**InBP2 (R3m): the biaxial strain in the (0001) plane that gives a chosen in-plane stress**

This section asks which biaxial strain in the (0001) plane gives InBP2 (R3m) an in-plane stress of 2.9 GPa, within 0.3 GPa, and answers it with LDA calculations in CP2K 2026.2. Calculations can be done at -2, -1, +1 and +2 % and at no other setting.

The first value, obtained at -2 %, is -2.5 GPa.

It is known that more stretching needs more tensile stress. With the current value too low, the search continues at +1 %, which yields 1.5 GPa.

The last two runs, joined by a straight line, point to about +2.0 %. At +2 %, the nearest setting available, the result is 2.9 GPa.

With this value the target of 2.9 GPa is met, and no further run is needed.

For reference, the runs are listed below in the sequence in which they were performed.

```
strain (%),in-plane stress (GPa)
-2,-2.5
1,1.5
2,2.9
```